# Finding a crystal with a chosen band gap among crystals of space group P-4m2

The search looks among 10 crystals of space group P-4m2 for one with a band gap of 2.394 eV, to within 0.100 eV. Candidates are calculated one after the other with BLYP in SIESTA. The crystal structures had been relaxed with PBEsol before these calculations. Below, each candidate is listed with its mean atomic mass, which is known beforehand.

```json
[
  {"candidate": "Zr3HfO8", "mean atomic mass (u)": 48.35},
  {"candidate": "GaAlAs2", "mean atomic mass (u)": 61.64},
  {"candidate": "Cd2Co3Ni3N2", "mean atomic mass (u)": 60.57},
  {"candidate": "Co3Cu3Pt2", "mean atomic mass (u)": 94.70},
  {"candidate": "HfTiO4", "mean atomic mass (u)": 48.39},
  {"candidate": "YTaO4", "mean atomic mass (u)": 55.64},
  {"candidate": "NbCo3Cu3Ru", "mean atomic mass (u)": 70.18},
  {"candidate": "La2MnCoSi2", "mean atomic mass (u)": 74.64},
  {"candidate": "ScTaO4", "mean atomic mass (u)": 48.32},
  {"candidate": "LaTaO4", "mean atomic mass (u)": 63.98}
]
```

The choice is guided by a trend seen in earlier results for crystals of space group P-4m2: those with a higher mean atomic mass mostly show a smaller band gap.

1. The calculation for La2MnCoSi2, the first candidate, gives 0.000 eV.
2. The result is below the target. The next candidate, HfTiO4, has a lower mean atomic mass of 48.39 u and gives 2.419 eV.

With this result the target is met, and the search among the crystals is complete.